**Finding the thickness of a film with (11-20) faces that gives InCuO2 (R-3m) the wanted minimum direct gap**

The aim of this search is the thickness of a film with (11-20) faces that brings the minimum direct gap of InCuO2 (R-3m) to 0.217 eV within 0.002 eV. All runs use PBE in GPAW 26.7.0. My runs are restricted to 5, 6.7, 8.4 and 10.1 Å.

I started at 10.1 Å, which gives 0.212 eV.

First run: extreme setting, value too low. Remaining settings lie on one side. Run at 8.4 Å gives 0.217 eV. This meets the target within the tolerance, so I concluded the search after two runs.